I want to find the pressure at which Si5Sn (Imm2) has a mean nearest-neighbour distance of 2.377 Å, within 0.001 Å. For this, I run PBEsol calculations in GPAW 26.7.0. The protocol allows runs at 0, 0.5, 1 and 1.5 GPa and at no other settings.

Run 1 is at 0 GPa. It gives 2.385 Å. The last run left the value too high. Given that pressure usually brings the atoms closer together, the next setting should be 1 GPa. With it I get 2.376 Å. This meets the target of 2.377 Å: at 1 GPa, the value is 2.376 Å. The search took two runs.